Search over thickness of a film with (001) faces for the band gap of HfO2 (rutile)

HfO2 (rutile), band gap. Want 3.488 eV, within 0.050 eV. Will scan thickness of a film with (001) faces. PBE calculations in GPAW. Settings are limited to 4.9, 8.1, 11.3 and 14.6 Å. Other values cannot be run.

Started at 4.9 Å. Result: 2.527 eV. Too low at the first run, which sat at the edge of the settings. So we can only go one way. The next run uses 8.1 Å. Result: 3.186 eV. Closer, still short. Further to 14.6 Å. Result: 3.586 eV. Results at 8.1 Å and 14.6 Å bracket the target. Tried 11.3 Å. Got 3.461 eV. That is within the tolerance. We stop here.